**The share of S replaced by Se at which Cd3CoS4 (Amm2) reaches a target volume per atom**

Calculations with PBE in VASP 6.6.1 locate the share of S replaced by Se at which the volume per atom of Cd3CoS4 (Amm2) comes to 26.665 Å³, accepting a deviation of 0.200 Å³. We compute this quantity only at 0, 25, 50, 75 and 100 %.

The search begins at 100 %, which yields 27.590 Å³.

The search starts at one end of the range, where the value turns out too high. The remaining settings all lie on one side, and the run with 75 % returns 26.609 Å³.

This run satisfies the tolerance and completes the search.